Finding the biaxial strain in the (001) plane that gives LiBe2SiGe (P4/nmm) a chosen mean nearest-neighbour distance

We want to know at which biaxial strain in the (001) plane the mean nearest-neighbour distance of LiBe2SiGe (P4/nmm) reaches 2.3656 Å, within 0.0006 Å. We answer this with MACE-MPA-0 calculations in MACE 0.3.16. Runs are available at -1.5, -1, -0.5 and 0 % and at no other settings.

We begin at -0.5 % and obtain 2.3736 Å. The value obtained so far is too high. Since stretching a crystal usually moves its atoms apart, the next run uses -1 %, which gives 2.3697 Å.

At -1.5 %, the available setting closest to the linear estimate of -1.53 % from the last two runs, the result is 2.3660 Å. With this result inside the tolerance, we stop after three runs.

The following table gathers the runs described above, kept in the order in which they were done.

```
strain (%),mean nearest-neighbour distance (Å)
-0.5,2.3736
-1,2.3697
-1.5,2.3660
```